The aim was to find the biaxial strain in the (001) plane at which the density of Si4GeSn2C (Cm) reached 4.29 g/cm³, within 0.01 g/cm³. This was done with MACE-MPA-0 calculations in MACE 0.3.16. Runs could be performed only at -0.75, 0, +0.75 and +1.5 %.

The first run, at 0 %, gave 4.26 g/cm³. Because stretching a crystal usually lowers its density, and the value obtained so far was too low, the appropriate next setting was −0.75 %. It gave 4.29 g/cm³. This was within the tolerance, and the search ended there.